We seek the biaxial strain in the (001) plane at which Lu2Si2O7 (C2/m) attains a volume per atom of 12.98 Å³ to within 0.02 Å³, determining it through PBE calculations in VASP 6.6.1. Because runs can be performed only at 0, +1, +2 and +3 %, the discussion that follows is confined to these settings.

The search begins at +2 %, where the result is 12.92 Å³. The result so far was too low, and since stretching a crystal usually gives it more volume, the next run used +3 %, which gave 13.03 Å³. The search ended without a suitable setting. The target of 12.98 Å³ lies between the results for +2 % and +3 %, which are neighbours among the available settings, but neither falls within the tolerance. The closer of the two is +3 %, with 13.03 Å³, and a straight line between the two results reaches the target at about +2.5 %.